The aim is to find the share of Br replaced by Cl that brings the volume per atom of CsPbBr3 (cubic perovskite) to 40.276 Å³ with a tolerance of 0.300 Å³. Calculations are carried out at the PBEsol level in GPAW 26.7.0. No settings other than 0, 16.7, 50, 83.3 and 100 % were included in the calculations.

A first run is performed at 50 % and gives 37.783 Å³. The value so far is below the target. To establish the direction of change, a second run is made at 0 %, returning 40.391 Å³. The target is reproduced within the tolerance, and the search terminates at this point.